We looked for the strain along [010] under uniaxial stress that brings the uniaxial stress of Ta2O5 (Cmmm) to 2.4 GPa (tolerance 0.6 GPa), calculating with PBEsol in CP2K. Only -2, -1, +1 and +2 % can be used as settings for the runs.

The first run, at -2 %, gives -5.8 GPa. At this stage the value is too low. Given that more stretching needs more tensile stress, the next setting is -1 %, at -2.8 GPa. The last two points, joined by a straight line, meet the target at about +0.7 %. We used +1 %, the nearest setting, which gives 2.8 GPa. That meets the tolerance, and the search finishes after three runs.